For Cu3Ag3SnSb (Pmm2), we search for the pressure that gives a lattice parameter c of 4.95 Å within 0.02 Å. The runs use PBE in VASP 6.6.1. Calculations are available only at 0, 4, 8 and 16 GPa.

At 0 GPa, the result is 5.19 Å. Because pressure usually shortens the lattice parameters, a result that is too high points to 8 GPa. That setting gives 5.02 Å. The direction is right. The step was not large enough, so we continue to 16 GPa. It gives 4.91 Å. Between the neighbouring settings 8 GPa and 16 GPa, the result passes through the target of 4.95 Å. Neither setting is within the tolerance. The nearest result is 4.91 Å at 16 GPa. By linear interpolation, the target would be reached at about 13.1 GPa.